Searching among crystals of space group I-4m2 that contain selenium for a given band gap

One at a time, candidates from 11 crystals of space group I-4m2 that contain selenium are calculated with r2SCAN in VASP, until one shows a band gap of 1.480 eV within 0.100 eV. Earlier calculations provide the formation energy for all candidates, shown in the table.

```
candidate    formation energy (eV/atom)
In2CuAsSe2                        -0.50
GeSb2Te2Se2                       -0.04
BeCd2Te2Se                        -0.55
ZnCd4Se5                          -0.76
SnAs2Se4                          -0.05
Zn2CdSeS2                         -0.86
Ge4TeSeS2                         -0.06
Zn5SeS4                           -0.95
CdPbSeS                           -0.64
ZnCd2SeS2                         -0.81
Mg5Se2S3                          -1.57
```

For crystals of space group I-4m2 that contain selenium, earlier results suggest that the band gap is mostly smaller where the formation energy is higher. The choice of candidates follows this trend. For the first candidate, Ge4TeSeS2, the result is 0.000 eV. To bring the value up, a crystal with a lower formation energy is chosen: CdPbSeS, at -0.64 eV/atom. It gives 0.310 eV. Too low, so Zn5SeS4 is tried next, with a lower formation energy of -0.95 eV/atom. Its result is 2.443 eV. A linear estimate places the target at a formation energy of about -0.81 eV/atom. The nearest candidate still available is ZnCd2SeS2, with -0.81 eV/atom, and its result is 1.492 eV. That matches the target of 1.480 eV, and the search stops with this crystal.